Which of the 13 crystals that contain selenium has a Young's modulus within 4.00 GPa of 80.57 GPa? I calculated the candidates in turn with MACE-MPA-0, using MACE 0.3.16. From earlier calculations, the volume per atom is already available for all candidates:

| candidate | structure | volume per atom (Å³) |
|---|---|---|
| Mg6TeSeS4 | R3 | 25.52 |
| Zn3Se2S | I-4m2 | 22.53 |
| Zn4Te2SeS | P3m1 | 25.84 |
| CaSeO4 | P6_222 | 17.20 |
| GeSeS | I2_12_12_1 | 26.92 |
| GaCuTeSe | Cc | 25.42 |
| Zn3Be3Te2Se3S | P31m | 21.84 |
| Hg2SeS | P3m1 | 29.07 |
| CaZrSeO2 | P4/mmm | 19.10 |
| Zr4SeC2S | P-3m1 | 16.06 |
| MgSiSeC | R3m | 18.81 |
| CaLi4Se2I2 | P4/mmm | 27.51 |
| Zn2SeS | R3m | 21.95 |

The choice of the next candidate is guided by earlier results for crystals that contain selenium, in which a larger volume per atom mostly coincided with a lower Young's modulus. For the first candidate, Zr4SeC2S, the Young's modulus comes out as 245.78 GPa. That is too high, so the next candidate should have a larger volume per atom: CaLi4Se2I2, at 27.51 Å³. It gave 25.53 GPa. A linear estimate from the last two results points to a volume per atom near 24.65 Å³. The closest remaining candidate is GaCuTeSe, at 25.42 Å³, which gives 60.82 GPa. The value is too low. Moving to a smaller volume per atom, the next candidate was Zn3Se2S, with 22.53 Å³, and it gave 72.83 GPa. Draw a straight line through the last two points. It reaches the target at a volume per atom of roughly 20.67 Å³. Zn3Be3Te2Se3S, at 21.84 Å³, is the closest match left. It gives 78.35 GPa. This crystal is accordingly the one that was being looked for, and no further candidates need to be examined.